Among 9 crystals of space group Amm2, we want one with a net spin moment per atom of 1.86 μB, give or take 0.07 μB. The calculations use PBEsol in GPAW and treat one candidate per run. We start from the density of states near the Fermi level of the candidates, taken from earlier calculations and collected in the table below.

| candidate | DOS within 0.2 eV of the Fermi level (states/eV per atom) |
|---|---|
| Fe5Co2NiPd2 | 0.8 |
| MnWB2 | 0.4 |
| Fe3Co7 | 1.3 |
| CoPt5Si2Ge | 0.5 |
| TaMnC2 | 0.6 |
| CrW2As2C | 0.5 |
| Fe5Co3NiPt | 1.1 |
| VMnC2 | 0.7 |
| NbMnC2 | 0.5 |

In earlier results for crystals of space group Amm2, the net spin moment per atom has mostly been larger where the density of states near the Fermi level is higher, so the density of states near the Fermi level serves as a guide for picking candidates. For the first candidate, MnWB2, the calculation gives 0.46 μB. Too low, so we choose a higher density of states near the Fermi level. The next candidate is Fe5Co3NiPt (1.1 states/eV per atom), which gives 1.80 μB. Its result is within the tolerance, so the search stops here with this crystal as the answer.